For Cs3ZnCl5 (I4/mcm), we looked for the strain along [110] under uniaxial stress at which the volume per atom was 35.112 Å³, give or take 0.050 Å³. We ran MACE-MPA-0+D3(BJ) in MACE at one setting after another. We could only run calculations at -3, -1.5, 0, +1.5 and +3 %, so we limited the search to these settings.

Our first run was at 0 %. It gave 34.572 Å³. We were too low at this stage. Since stretching a crystal usually gives it more volume, we moved to +1.5 %, on the side that should correct this. That run gave 34.840 Å³. A straight line through the last two runs reached the target at about +3.0 %. The nearest setting available was +3 %, which gave 35.119 Å³. This met the target of 35.112 Å³ within the tolerance, so we stopped.